The question is which of 12 crystals that contain niobium has a maximum zone-centre phonon frequency without LO shift of 936 cm⁻¹, within 30 cm⁻¹. The maximum zone-centre phonon frequency without LO shift is calculated with PBE in CP2K 2026.2, one candidate at a time. The table below lists the mean nearest-neighbour distance of each candidate, as known from earlier calculations.

```
candidate         mean nearest-neighbour distance (Å)
K2NbSbO6 (Fm-3m)                                2.179
NbAs (NiAs type)                                2.644
Nb2Se5 (C2/m)                                   2.437
ScNbC2 (P4/mmm)                                 2.247
YHf2Nb (Pmm2)                                   3.085
Ta2NbN3 (P-6)                                   2.082
Nb2O5 (C2/m)                                    1.863
NbW2 (I4/mmm)                                   2.768
HfNbO4 (Cmmm)                                   2.065
NbRu (P4/mmm)                                   2.755
Nb2S5 (C2/m)                                    2.299
Nb2S5 (I4/mmm)                                  2.333
```

To pick the next candidate, it helps that earlier results for crystals that contain niobium show the maximum zone-centre phonon frequency without LO shift mostly falling as the mean nearest-neighbour distance rises: a larger mean nearest-neighbour distance tends to mean a lower maximum zone-centre phonon frequency without LO shift.

The first candidate is K2NbSbO6, and its maximum zone-centre phonon frequency without LO shift comes out as 794 cm⁻¹.

Since the result is below the target, I picked HfNbO4, with a smaller mean nearest-neighbour distance of 2.065 Å, and got 755 cm⁻¹.

That moved away from the target for HfNbO4, so the rule based on mean nearest-neighbour distance clearly has limits. With the last result too low, Nb2O5 follows (mean nearest-neighbour distance 1.863 Å, which is smaller), and it gives 933 cm⁻¹.

It falls within the tolerance, so the crystal has been found.